How pressure controls the volume per atom of Na4Br3Cl (Pm-3m)

For Na4Br3Cl (Pm-3m), the volume per atom depends on pressure. Which value gives 23.526 Å³, within 0.090 Å³? PBEsol calculations in VASP decide. Each run must use one of the listed settings. These are 0, 0.5, 1, 1.5 and 2 GPa.

The search begins at 0 GPa, with a result of 24.944 Å³. We know that pressure lowers the volume per atom. The current value is too high. This points to 0.5 GPa as the next setting. The result is 24.427 Å³.

Next comes a linear estimate. The last two runs point to about 1.37 GPa. At 1.5 GPa, the closest setting, the result is 23.555 Å³. Close enough. The target of 23.526 Å³ is reached, and the search ends after three runs.